Task: find the pressure at which the isotopically pure lattice thermal conductivity at 300 K of KLiTe (P4/nmm) reaches 4.57 W/(m K), within 0.30 W/(m K). Calculations with PBEsol in Quantum ESPRESSO answer this. The available settings are 0, 1, 2 and 4 GPa, and nothing in between can be run.

The first run, at 1 GPa, gives 3.21 W/(m K). The value falls short of the target. To find the direction, a second run is made at 4 GPa. Result: 5.43 W/(m K).

By a linear estimate, the target lies near 2.8 GPa. The next run uses the nearest setting, 2 GPa, and returns 4.01 W/(m K). Between 2 GPa and 4 GPa, two neighbouring settings, the result passes 4.57 W/(m K). Neither is close enough. 2 GPa is nearest, with 4.01 W/(m K). By a straight line, the target would be reached at about 2.8 GPa.